At what strain along [11-20] under uniaxial stress does the volume per atom of Sc2CuSeS3 (P-6m2) reach 20.01 Å³, within 0.01 Å³? Calculations with LDA in CP2K 2026.2 were used to find out. Calculations are available only at the following settings: -1.5, -0.75, 0, +0.75 and +1.5 %.

Starting from +1.5 %, the first result is 20.14 Å³. The value so far is too high. Since stretching a crystal usually gives it more volume, the next setting to try is +0.75 %, which gives 20.10 Å³. A straight line through the last two runs reaches the target at about -0.94 %. The nearest available setting is -0.75 %, which gives 20.01 Å³. This is within the tolerance of the target, so the search stops here after three runs.